## Volume per atom of Hf5CN4 (R-3m) as a function of biaxial strain in the (0001) plane

The aim is to find the biaxial strain in the (0001) plane at which Hf5CN4 (R-3m) has a volume per atom of 11.573 Å³ within 0.030 Å³, using PBEsol calculations in VASP 6.6.1. Runs are available only at 0, +1, +2 and +3 %.

A first calculation at 0 % yields 11.510 Å³. The current value is too low, and stretching a crystal usually gives it more volume. This points to +1 % as the next setting. It gives 11.651 Å³. The available settings do not reach 11.573 Å³ within the tolerance. It lies between the results for 0 % and +1 %, which are neighbours. 0 % is nearest, with 11.510 Å³. By linear interpolation, the target corresponds to about +0.4 %.